The target was an effective electron mass of 0.34 mₑ for W3MoTeS7 (single layer), with a tolerance of 0.01 mₑ, and the setting to find was the biaxial strain in its plane. All runs used r2SCAN in VASP. Runs were possible at -1.2, 0, +1.2 and +2.4 % and at no other settings.

My first run was at 0 %. It gave 0.37 mₑ. The value was above the target, but a single run gave no direction, so I tried −1.2 % as well. That gave 0.45 mₑ.

The result moved the wrong way, so the next setting was +2.4 %, on the opposite side. It gave 0.32 mₑ. Since the target fell between the values at 0 % and +2.4 %, I tried +1.2 %, which lies in between. That gave 0.34 mₑ. With that run inside the tolerance, the search was complete after four runs.